This search determined the biaxial strain in the (001) plane at which the in-plane stress of CaMgSi2O6 (C2/c) equalled 1.9 GPa within 0.4 GPa, using rigid-ion Morse in LAMMPS. The runs were restricted to the following settings: -2, -1, +1 and +2 %.

The search began at −1 %, where the calculation gave −2.0 GPa. +1 % was tried next and gave 1.8 GPa. It had been chosen because the value was too low and because more stretching needs more tensile stress. The target of 1.9 GPa was thereby met within the tolerance, and the search ended after two runs.